Picking a crystal by its electron affinity from films with (110) faces

Which of these 15 films with (110) faces has an electron affinity of 4.184 eV, within 0.200 eV? We calculate the electron affinity for one candidate at a time, using r2SCAN in VASP.

Earlier calculations give us the band gap of every candidate, listed here:

```
candidate     crystal structure             film  band gap (eV)
LaVO4(110)             I4_1/amd            7.9 Å           3.27
SiGe2Sn(110)              I-42d  6.3 Å, H-capped           1.61
Na2Se(110)         antifluorite           14.5 Å           2.55
SrCaPCl(110)             P4/mmm           15.2 Å           0.93
Cd3SeS2(110)             Cmc2_1            6.3 Å           2.35
LiInO2(110)            I4_1/amd            9.2 Å           2.09
ZrHfO4(110)              I4_1/a            7.1 Å           4.09
CdO(110)            zinc blende            9.0 Å           0.75
KCl(110)              CsCl type           10.6 Å           5.09
NiAsO4(110)              I4_1md           13.2 Å           0.15
ZnTe(110)           zinc blende           17.1 Å           2.05
BaSe(110)             rock salt           13.9 Å           2.07
ZnSiP2(110)               I-42d            5.7 Å           0.48
GaP(110)            zinc blende            9.7 Å           1.26
Rb2SiF6(110)              Fm-3m            9.1 Å           7.63
```

To choose well, we use what earlier results show for films with (110) faces, namely that a larger band gap mostly comes with a smaller electron affinity. We start with NiAsO4(110). Its electron affinity comes out as 7.457 eV. Since the result is too high, the next candidate should have a larger band gap. We take ZrHfO4(110) (4.09 eV) and get 2.045 eV. Following a straight line through the two latest results, we want a band gap near 2.53 eV. Na2Se(110), with 2.55 eV, is the closest one left. It gives 2.245 eV. Since the result is too low, the next candidate should have a smaller band gap. We take CdO(110) (0.75 eV) and get 5.041 eV. If we draw a straight line through the last two results, the target falls at a band gap of about 1.30 eV. The closest remaining candidate is GaP(110) (1.26 eV), which gives 4.309 eV. We have found our crystal, so the search is finished.